Calculations with PET-OMat-S in UPET determine at which pressure the lattice parameter a of LiInTl2Cl6 (P-3m1) reaches 7.2379 Å, to within 0.0300 Å. Only the settings 0, 2, 4 and 6 GPa can be computed.

Run one, at 2 GPa: 6.9318 Å.

The value so far is too low. Since pressure usually shortens the lattice parameters, the next run uses 0 GPa, which gives 7.2339 Å. The result lies close enough to 7.2379 Å, within the tolerance, and the search is complete.